## Pressure needed to reach a target lattice parameter c in Mo4Se7S (Cm)

At which pressure does the lattice parameter c of Mo4Se7S (Cm) reach 5.554 Å, within 0.003 Å? This is answered here by calculations with PET-OMAD-S+D3(BJ) in UPET 0.3.1. Calculations are available only at the following settings: 0, 1, 2, 3 and 4 GPa.

Run one is made at 2 GPa. It gives 5.538 Å.

The value so far is too low. Since pressure usually shortens the lattice parameters, the next setting to try is 0 GPa, which gives 5.570 Å.

The last two results, joined by a straight line, reach the target at about 1.0 GPa. Taking the nearest available setting, 1 GPa, gives 5.554 Å.

The value is within the tolerance, which completes the search after three runs.